We ask at which biaxial strain in the (100) plane the mean nearest-neighbour distance of TiPbN2 (P4/nmm) reaches 2.0416 Å, within 0.0020 Å. We answer this with PET-OMAD-S calculations in UPET. Calculations are available only at -3.6, -2.4, -1.2 and 0 %.

We begin with -3.6 %, which gives 1.9972 Å. The result to date is too low. The next step follows from the fact that stretching a crystal usually moves its atoms apart. Setting -2.4 % gives 2.0128 Å. A linear estimate from the last two runs points to about -0.2 %. We run the closest available setting, 0 %. This yields 2.0421 Å. This is within the tolerance, so no further run is needed.